Our aim is an ionisation energy of 5.728 eV for AlP (zinc blende), within 0.004 eV. The setting to vary is the thickness of a film with (110) faces, and each run is a PBEsol calculation in Quantum ESPRESSO 7.5. Runs can be done at 3.9, 7.7, 11.6 and 15.5 Å, but not at any setting in between or beyond.

A first calculation at 11.6 Å yields 5.738 eV. That is too high, and one run does not show which way to go, so a second run is made at 7.7 Å. It gives 5.786 eV. This took us further from the target, so we switch sides and run at 15.5 Å. The result is 5.729 eV. This lies within the tolerance, and we stop here after three runs.